## Matching the band gap of SnO2 (rutile) to a target value through the pressure

The pressure at which the band gap of SnO2 (rutile) reaches 3.113 eV, within 0.020 eV, is sought by calculations with GLLB-SC in GPAW. All calculations were performed on structures relaxed with PBEsol. Calculations are available for 0, 1.5, 3 and 6 GPa only.

Starting at 6 GPa, a value of 3.412 eV is obtained.

Since the value at the extreme setting was already too high, the search is limited to the settings on one side. 1.5 GPa is tried next and gives 3.123 eV. The target is thus met within the tolerance after two runs.